Maximum zone-centre phonon frequency without LO shift of GaBP2 (R3m) as a function of strain along [0001] under uniaxial stress

Here the maximum zone-centre phonon frequency without LO shift of GaBP2 (R3m) should come out at 548.1 cm⁻¹, within 1.0 cm⁻¹. The unknown is the strain along [0001] under uniaxial stress. We search for it with MACE-MPA-0 runs in MACE. Runs are only possible at -1, -0.5, 0, +0.5 and +1 %.

Run one, at +1 %, returns 540.2 cm⁻¹. The first setting was the outermost one available. Its value was too low. So the remaining choices all lie on one side. We try +0.5 % next and obtain 545.3 cm⁻¹. A straight line through the last two runs reaches the target at about +0.23 %. The nearest setting available is 0 %. It gives 550.2 cm⁻¹. The search ends without a match. Results for the neighbouring settings 0 % and +0.5 % bracket 548.1 cm⁻¹, but neither is close enough. We keep 0 %, which gives 550.2 cm⁻¹. A straight line between them meets the target near +0.21 %.